# Adjusting the biaxial strain in the (010) plane until NbWSi4 (Amm2) has the wanted volume per atom

At what biaxial strain in the (010) plane does NbWSi4 (Amm2) reach a volume per atom of 14.040 Å³, to within 0.030 Å³? I run PET-OMAD-S calculations in UPET 0.3.1 to answer that. Keep in mind that the setup allows -1.2, 0, +1.2 and +2.4 % and nothing else.

The first run, at +2.4 %, gives 14.435 Å³. The value so far is too high. Since stretching a crystal usually gives it more volume, I move to 0 %, which gives 14.041 Å³. That meets the target: at 0 % the value is 14.041 Å³, after two runs in all.